At which share of Cl replaced by I does the mean nearest-neighbour distance of LiCl (rock salt) come to 2.843 Å, give or take 0.030 Å? We answer this with PBE runs in VASP. The available settings are limited to 0, 25, 50, 75 and 100 %, and the answer must be sought among these.

We started at 100 % and got 3.009 Å.

Since the first run already used an extreme setting and its value was too high, the search can only move one way. 75 % is next and gives 2.927 Å.

The linear estimate says about 49 %. We ran the nearest available setting, 50 %, and got 2.795 Å.

The target of 2.843 Å falls between the results for 50 % and 75 %, two neighbouring settings, but neither is within the tolerance. The closest is 50 %, at 2.795 Å. A straight line between the two results reaches 2.843 Å at about 59 %.